### Among crystals of space group P2, one crystal with the wanted band gap

The aim is to find, among 12 crystals of space group P2, one with a band gap of 2.2 eV within 0.1 eV. Candidates are calculated one at a time with LDA in GPAW. Structural relaxation had been carried out earlier with PBE+D3(BJ), not with the method of these calculations. The mean atomic mass is already known for each candidate and is listed below.

\begin{tabular}{lr}
\hline
candidate & mean atomic mass (u) \\
\hline
HfTiCl8 & 51 \\
ZrTiCl8 & 42 \\
Ta2InBiSe8 & 110 \\
HfTiI8 & 124 \\
Ta2GaBiSe8 & 106 \\
ZrHfBr8 & 91 \\
HfTiBr8 & 87 \\
ScTaCl8 & 51 \\
HfTiF8 & 38 \\
ZrHfI4Cl4 & 92 \\
ZrHfBr4Cl4 & 73 \\
ZrSnCl8 & 49 \\
\hline
\end{tabular}

For crystals of space group P2, previous results indicate that the band gap is mostly smaller where the mean atomic mass is higher. Candidates are chosen accordingly.

For the first candidate, Ta2InBiSe8, the band gap is found to be 0.0 eV. The result falls short of the target, so the search turns to a lower mean atomic mass. With HfTiCl8, whose mean atomic mass is 51 u, the value is 2.3 eV. This crystal is the one sought, and the search ends here.